Target: a mean nearest-neighbour distance of 2.440 Å for Al8Sb4AsP3 (R3m), within 0.003 Å. Parameter: pressure. Method: CHGNet 0.3.0 in the chgnet package. Runs are limited to 0, 1.5, 3 and 4.5 GPa.

The search starts at 3 GPa, with a result of 2.422 Å. The current result is too low. Since pressure usually brings the atoms closer together, the next run uses 1.5 GPa, on the side this indicates. It gives 2.440 Å. The deviation from the target is within the tolerance, which ends the search.